The aim was to find which of 11 crystals that contain bismuth had a Fermi velocity of 7.02 ×10⁵ m/s, within 0.20 ×10⁵ m/s. The Fermi velocity was calculated for one candidate at a time with PBE in Quantum ESPRESSO 7.5. The table below lists the mean nearest-neighbour distance of the candidates, taken from earlier calculations.

\begin{tabular}{lrr}
\hline
candidate & structure & mean nearest-neighbour distance (Å) \\
\hline
Mg2Bi & P6/mmm & 3.115 \\
NiPdBi2 & P-3m1 & 2.760 \\
SnPbBiP & R3m & 2.810 \\
YBi & rock salt & 3.163 \\
AuPd2Bi & Heusler & 2.896 \\
InBBiP & Pmm2 & 2.253 \\
HgBiO2 & P4mm & 2.295 \\
BiTe & rock salt & 3.246 \\
TlBi & zinc blende & 3.028 \\
ScInBiN & P3m1 & 2.302 \\
ZnPd2Bi & Heusler & 2.865 \\
\hline
\end{tabular}

Candidates were chosen using a trend seen in earlier results for crystals that contain bismuth, where a larger mean nearest-neighbour distance mostly came with a higher Fermi velocity.

First, ScInBiN was calculated, giving 4.14 ×10⁵ m/s.

To raise the value, a larger mean nearest-neighbour distance was needed. NiPdBi2, with a mean nearest-neighbour distance of 2.760 Å, came next and gave 6.42 ×10⁵ m/s.

A linear estimate from the last two results placed the target near a mean nearest-neighbour distance of 2.881 Å. The closest remaining candidate was AuPd2Bi, at 2.896 Å, which gave 7.38 ×10⁵ m/s.

The straight line through the two latest results met the target at a mean nearest-neighbour distance of about 2.845 Å, and ZnPd2Bi, at 2.865 Å, was the nearest candidate left. It gave 7.61 ×10⁵ m/s.

The result for ZnPd2Bi moved away from the target, against the rule of thumb, so the mean nearest-neighbour distance was not all that mattered. The search continued. Since the value was too high, SnPbBiP was calculated next, as its mean nearest-neighbour distance of 2.810 Å was smaller. The result was 6.98 ×10⁵ m/s.

With this, the crystal matching 7.02 ×10⁵ m/s had been found, after five runs.